Among 10 films that contain selenium, we search for one whose ionisation energy equals 5.98 eV to within 0.05 eV. Each candidate is calculated in turn with PBE+D3(BJ) in SIESTA. The structures used here had previously been relaxed with PBE. As a starting point, the following table gives the band gap of each candidate, taken from earlier calculations.

```
candidate        crystal structure    film  band gap (eV)
ZnCd2Se3(100)                I-4m2   8.5 Å          1.608
Cd5Se2S3(11-20)                R3m   6.4 Å          1.818
Zn2SeS(11-20)                 P3m1   7.9 Å          2.630
InCuSe2(110)                 I-42d   6.2 Å          0.875
BeCdTeSe(11-20)               P3m1  12.5 Å          1.724
Sb4Te5Se(010)                   Cm   8.5 Å          0.914
Mg5Se2S3(11-20)                R3m   4.1 Å          3.088
MgHgTeSe(11-20)                R3m   9.0 Å          1.640
MgZnSe2(10-10)              P6_3mc   7.2 Å          1.980
CsBSe3(001)                 P2_1/c   6.1 Å          1.570
```

Earlier results for films that contain selenium show that those with a larger band gap mostly have a higher ionisation energy. This trend guides the choice among the candidates.

1. The first candidate is InCuSe2(110), and its ionisation energy comes out as 5.11 eV.
2. Since the value is too low, we move to a crystal with a larger band gap, namely MgZnSe2(10-10) at 1.980 eV. Its result is 5.96 eV.

This crystal is therefore the one being looked for, and the search stops.